This search looks among 10 crystals that contain cadmium for an effective electron mass of 0.042 mₑ, within 0.010 mₑ, calculating one candidate at a time with PBE in Quantum ESPRESSO 7.5. The table below lists the minimum direct gap of each candidate, taken from earlier calculations.

```
candidate                  minimum direct gap (eV)
Zn3CdSe2S2 (Cmm2)                             1.16
MgZnCd2Se4 (I-4)                              1.10
Mg3Cd5SeS7 (R3m)                              1.34
CsCdF3 (cubic perovskite)                     4.22
ZnCd4Te5 (Imm2)                               0.61
CdPbSe2 (Pmn2_1)                              1.31
ZnCdSnO4 (Pmma)                               0.50
Cd5TeSe4 (I-4m2)                              0.36
MgCd3Se2S2 (P3m1)                             0.97
ZnAl4CdO8 (F-43m)                             3.11
```

In earlier results for crystals that contain cadmium, crystals with a larger minimum direct gap mostly show a larger effective electron mass, and the candidates are chosen accordingly.

1. ZnCdSnO4 is the first candidate. Its effective electron mass is 0.149 mₑ.
2. Too high. Next comes Cd5TeSe4, whose minimum direct gap is smaller at 0.36 eV, and it gives 0.045 mₑ.

Here the result falls within the tolerance, identifying this crystal as the one looked for.